At which share of Ti replaced by Hf does the lattice parameter a of ZrTi3O8 (C222) come to 5.560 Å, to within 0.010 Å? This question is addressed through PBE calculations carried out in VASP 6.6.1. Runs are possible at 0, 33.3, 66.7 and 100 % and at no other settings.

The initial run was made at 66.7 % and produced 5.597 Å. This value is too high, and a single run does not show in which direction to proceed. A second run was therefore made at 33.3 %, giving 5.537 Å. The available settings do not permit a result within the tolerance. The results for 33.3 % and 66.7 %, which are adjacent, bracket the target of 5.560 Å without either falling inside the tolerance. The setting 33.3 % comes nearest, with 5.537 Å, and linear interpolation gives an estimate of about 46 % for the target.